This search asks which of 15 crystals that contain lanthanum has a density of states near the Fermi level of 0.66 states/eV per atom, within 0.04 states/eV per atom. We calculate the density of states near the Fermi level with PBE in VASP 6.6.1, one candidate at a time. From earlier calculations, the volume per atom of every candidate is known:

| candidate | structure | volume per atom (Å³) |
|---|---|---|
| LaYTi2O6 | P4/mmm | 12.047 |
| Sr2LaTaP4 | C2/m | 24.512 |
| La3Al | P6_3/mmc | 30.939 |
| La3InSi | Pm-3m | 36.997 |
| LiLaNi | P-62m | 20.775 |
| LaIr2As2 | P4/nmm | 18.985 |
| LaB5P | P4mm | 12.319 |
| LaFeO3 | cubic perovskite | 11.572 |
| La2AlCo2As | P4mm | 21.058 |
| LaFePtGe2 | I-4m2 | 19.070 |
| La2MnFeO6 | R-3 | 11.921 |
| La2RuBiO6 | R3 | 15.231 |
| LaNi2Sn2 | I4/mmm | 21.216 |
| LaFeAsO | P4/nmm | 17.416 |
| LaY4Mg5 | P4/mmm | 28.134 |

In earlier results, crystals that contain lanthanum whose volume per atom is larger mostly show a density of states near the Fermi level that is higher. The choice of candidates relies on this.

The first candidate is La3Al, with a density of states near the Fermi level of 1.22 states/eV per atom.

Too high, so we choose LaIr2As2, whose volume per atom is smaller at 18.985 Å³. Its result is 0.57 states/eV per atom.

The last two results, joined by a straight line, point to a volume per atom of about 20.640 Å³. Of the candidates left, LiLaNi lies closest with 20.775 Å³. It gives 0.63 states/eV per atom.

This crystal meets the target, and the search ends.